# A crystal with a chosen band gap from among crystals of space group I-4

The question here is which of 11 crystals of space group I-4 has a band gap of 0.8 eV, within 0.1 eV. The band gap is calculated with LDA in SIESTA, for one candidate at a time.

Previous calculations have already established the formation energy of the candidates, and these values are listed here.

| candidate | formation energy (eV/atom) |
|---|---|
| Zn2GeSnAs4 | -0.077 |
| AlGaCu2Te4 | -0.187 |
| ZnIn2Se4 | -0.557 |
| ZnAlGaSe4 | -0.703 |
| AlGaCu2Se4 | -0.491 |
| CuAg2PS4 | -0.309 |
| BaCdW2O8 | -2.572 |
| BaCaW2O8 | -3.027 |
| ZrHfTi2O8 | -3.742 |
| ZnAl2Se4 | -0.811 |
| MgCdGe2As4 | -0.137 |

Earlier results for crystals of space group I-4 show that those with a higher formation energy mostly have a smaller band gap. This guides the choice among the candidates.

Taking BaCdW2O8 as the first candidate, we obtain a band gap of 2.7 eV.

As the last result is too high, we move to ZnAlGaSe4, whose formation energy is higher at -0.703 eV/atom, and obtain 1.9 eV.

The value is above the target, and the next candidate is therefore Zn2GeSnAs4, whose formation energy of -0.077 eV/atom is higher. Its result is 0.0 eV.

Taking the last two results as lying on a straight line, one expects the target near a formation energy of -0.341 eV/atom. We therefore calculate CuAg2PS4, whose formation energy of -0.309 eV/atom is the closest left, and obtain 1.2 eV.

On a linear estimate from the last two results, the target corresponds to a formation energy of roughly -0.232 eV/atom. The closest remaining candidate is AlGaCu2Te4, at -0.187 eV/atom, which yields 0.8 eV.

This is the crystal that was sought, and the search ends here.